This search asks at which biaxial strain in the (001) plane MnInPd2 (Heusler) reaches a Fermi velocity of 6.376 ×10⁵ m/s, within 0.060 ×10⁵ m/s. GPAW with LDA supplies the values. The available runs use 0, +1, +2 and +3 %, and nothing lies in between.

A first run at +2 % returns 5.888 ×10⁵ m/s. We need a second point, because the value is too low and one run does not show the way. At +1 % we get 6.365 ×10⁵ m/s. The result falls within the tolerance, which completes the search.